Using the unnamed code with PBEsol, candidates from 9 crystals that contain oxygen are calculated one by one until one has a density of 10.6 g/cm³ within 0.2 g/cm³.

For guidance, the known mean atomic mass of each candidate appears in the following table.

| candidate | structure | mean atomic mass (u) |
|---|---|---|
| PdIrO2 | R-3m | 82.66 |
| NiAuO2 | R-3m | 71.92 |
| LiScO2 | R-3m | 20.97 |
| TaAl2N3O | Immm | 41.85 |
| Na2Al3AgO6 | C2/m | 27.57 |
| BaCaO4 | Cmmm | 40.23 |
| SrTe2O6 | Cmcm | 48.76 |
| NaHf2BiO6 | R3 | 68.49 |
| In4SiSnO10 | Amm2 | 47.88 |

The choice is guided by earlier results for crystals that contain oxygen: where the mean atomic mass is higher, the density is mostly higher too.

For BaCaO4, the first candidate, the density is 4.7 g/cm³. With the value too low, NiAuO2 is tried next for its higher mean atomic mass of 71.92 u. Result: 10.7 g/cm³. This crystal is the one sought, matching 10.6 g/cm³. The search ends after two runs.